Problem: find the share of Se replaced by Te at which the density of Cd4Se3S (P-43m) reaches 5.66 g/cm³ within 0.01 g/cm³. The density is calculated with Stillinger-Weber in LAMMPS 22 Jul 2025. Calculations are available only at the following settings: 0, 33.3, 66.7 and 100 %.

A first calculation at 0 % returns 5.54 g/cm³. With 33.3 %, the next run gives 5.60 g/cm³. This setting was chosen because the first run, made at the outermost available setting, gave a value below the target, which leaves settings on one side only.

From the last two runs a linear estimate gives about 67 %, so the next run is at 66.7 %, the nearest setting to it. It returns 5.66 g/cm³. The deviation from 5.66 g/cm³ is within the tolerance. The search is complete after three runs.